This section looks for the biaxial strain in the (111) plane at which the mean nearest-neighbour distance of GaAl3As4 (P-43m) is 2.4220 Å, within 0.0020 Å. All runs use revPBE+D3(BJ) in CP2K 2026.2. The accessible settings are limited to -2.25, -1.5, -0.75 and 0 %, and no intermediate values can be run.

Starting at 0 %, the result is 2.4351 Å. Because stretching a crystal usually moves its atoms apart, a value that is too high indicates which side to search next. The choice is -1.5 %, giving 2.4133 Å. From a linear estimate through the last two runs, the target lies near -0.90 %. The run at -0.75 %, the closest available, gives 2.4230 Å. This is within the tolerance of the target, and the search ends.